This page tracks a search through 12 crystals that contain titanium for a band gap of 1.617 eV within 0.100 eV, with each candidate calculated separately in GPAW at the MS2 level. We start from the mean nearest-neighbour distance of each candidate, which earlier calculations provide, as shown in the following table.

```json
[
  {"candidate": "TiV", "structure": "WC type", "mean nearest-neighbour distance (Å)": 2.768},
  {"candidate": "PbTiO3", "structure": "cubic perovskite", "mean nearest-neighbour distance (Å)": 2.130},
  {"candidate": "TiC", "structure": "rock salt", "mean nearest-neighbour distance (Å)": 2.163},
  {"candidate": "TiNiSn", "structure": "half-Heusler", "mean nearest-neighbour distance (Å)": 2.544},
  {"candidate": "TiN", "structure": "rock salt", "mean nearest-neighbour distance (Å)": 2.117},
  {"candidate": "TiAg2WO6", "structure": "R3", "mean nearest-neighbour distance (Å)": 1.970},
  {"candidate": "SrTiO3", "structure": "cubic perovskite", "mean nearest-neighbour distance (Å)": 2.120},
  {"candidate": "TiAl2W", "structure": "Cmmm", "mean nearest-neighbour distance (Å)": 2.741},
  {"candidate": "TiO2", "structure": "P4_2/nmc", "mean nearest-neighbour distance (Å)": 1.900},
  {"candidate": "TiSi2", "structure": "fluorite", "mean nearest-neighbour distance (Å)": 2.571},
  {"candidate": "TiO2", "structure": "P3_221", "mean nearest-neighbour distance (Å)": 1.817},
  {"candidate": "TiC", "structure": "zinc blende", "mean nearest-neighbour distance (Å)": 2.043}
]
```

Since earlier results for crystals that contain titanium show that those with a larger mean nearest-neighbour distance mostly have a smaller band gap, we let the mean nearest-neighbour distance guide which candidate comes next.

A first calculation for TiNiSn gives a band gap of 0.428 eV. Below target. The next choice is TiC (rock salt), with a smaller mean nearest-neighbour distance of 2.163 Å. Its result is 0.000 eV. With TiC (rock salt) the value moved the wrong way, so factors other than the mean nearest-neighbour distance must play a part. The search goes on. Because the result is too low, we choose TiO2 (P3_221) next, whose mean nearest-neighbour distance of 1.817 Å is smaller. Its value is 3.992 eV. A linear estimate based on the last two results points to a mean nearest-neighbour distance of about 2.023 Å. Among the candidates still open, TiC (zinc blende) (2.043 Å) is nearest, giving 0.613 eV. Drawing a straight line through the two latest results suggests a mean nearest-neighbour distance of roughly 1.976 Å. The closest remaining crystal is TiAg2WO6, at 1.970 Å, which yields 1.684 eV. Since the result agrees with the target value, 1.617 eV, within the tolerance, this is the crystal we wanted.